Which of the crystals of the NiAs type that contain selenium reaches the wanted mean nearest-neighbour distance?

We search 14 crystals of the NiAs type that contain selenium for one with a mean nearest-neighbour distance of 2.771 Å, within 0.020 Å, and calculate each candidate in turn with MACE-MPA-0 in MACE.

The known mean atomic mass of every candidate appears in the following table.

| candidate | mean atomic mass (u) |
|---|---|
| NiSe | 68.8 |
| HfSe | 128.7 |
| CdSe | 95.7 |
| CoSe | 69.0 |
| SnSe | 98.8 |
| ZnSe | 72.2 |
| BeSe | 44.0 |
| TiSe | 63.4 |
| VSe | 65.0 |
| MgSe | 51.6 |
| GaSe | 74.3 |
| CuSe | 71.3 |
| ZrSe | 85.1 |
| FeSe | 67.4 |

Among crystals of the NiAs type that contain selenium, a higher mean atomic mass mostly goes with a larger mean nearest-neighbour distance, according to earlier results. This guides which candidate we try.

Our first calculation, for CoSe, yields 2.478 Å.

We need a higher result, so we take SnSe, with a higher mean atomic mass of 98.8 u. The calculation gives 3.039 Å.

Fitting a straight line to the last two results gives about 84.6 u for the mean atomic mass. The closest candidate left is ZrSe (85.1 u), which yields 2.754 Å.

This is the crystal we look for, and no further candidates are needed.